Among 13 films with (111) faces, one with a surface energy of 0.34 J/m² (tolerance 0.08 J/m²) is sought. Each candidate is calculated in turn with PET-OMat-S in UPET.

Earlier calculations give the mean nearest-neighbour distance of each candidate:

| candidate | crystal structure | film | mean nearest-neighbour distance (Å) |
|---|---|---|---|
| ZrIr3(111) | Cu3Au type | 13.8 Å | 2.7671 |
| Fe3Pt(111) | Cu3Au type | 8.6 Å | 2.5970 |
| CoSi2(111) | fluorite | 6.1 Å | 2.2940 |
| TaCo3(111) | Cu3Au type | 6.2 Å | 2.5354 |
| MgIn3(111) | Cu3Au type | 5.4 Å | 3.2455 |
| AgSn2(111) | fluorite | 11.8 Å | 2.9050 |
| TiAl3(111) | Cu3Au type | 6.8 Å | 2.7546 |
| HfRh3(111) | Cu3Au type | 11.2 Å | 2.7314 |
| AuPd3(111) | Cu3Au type | 6.8 Å | 2.8157 |
| YB6(111) | Pm-3m | 11.8 Å | 1.8023 |
| ScPd3(111) | Cu3Au type | 9.1 Å | 2.7495 |
| Ti2Ni(111) | antifluorite | 6.7 Å | 2.4898 |
| Mo(111) | bcc | 4.5 Å | 2.4567 |

Earlier results for films with (111) faces show that those with a larger mean nearest-neighbour distance mostly have a lower surface energy. This guides the choice.

The first candidate is CoSi2(111), with a surface energy of 1.28 J/m². Too high. Next is HfRh3(111), whose mean nearest-neighbour distance is larger (2.7314 Å). Result: 1.94 J/m². The rule of thumb fails for HfRh3(111): its result is further from the target. Mean nearest-neighbour distance does not settle it, so the search continues. To come down, the search turns to a larger mean nearest-neighbour distance: MgIn3(111) (mean nearest-neighbour distance 3.2455 Å) yields 0.38 J/m². This is the crystal sought. The search took three runs.